## Identifying one of the crystals of space group Cm with a specified volume per atom

The task is to find which of 9 crystals of space group Cm has a volume per atom of 9.944 Å³, within 0.500 Å³. The volume per atom is calculated for one candidate at a time with PBE in the unnamed plane-wave code.

The mean atomic mass of each candidate, known beforehand, is given in the table below.

| candidate | mean atomic mass (u) |
|---|---|
| Si7C | 26.1 |
| AlGa4Sb3P2 | 73.3 |
| ZnNiAgPd | 84.6 |
| Al3Ga2BN6 | 26.3 |
| Mg3Zn5Te8 | 88.8 |
| ZrWSb2O2 | 91.8 |
| Si3Ge4Pb2C | 80.1 |
| Zn3PbTe2SeS | 96.2 |
| TaNb2Bi3 | 165.6 |

Among crystals of space group Cm, a higher mean atomic mass has in earlier results mostly gone with a larger volume per atom, and the selection is made accordingly.

For Mg3Zn5Te8, the first candidate, the calculation gave 31.373 Å³.

The result exceeds the target. The next candidate is therefore Al3Ga2BN6, whose mean atomic mass is lower at 26.3 u. Its result was 10.195 Å³.

The result matches the target of 9.944 Å³, so this is the crystal that was looked for. The search took two runs.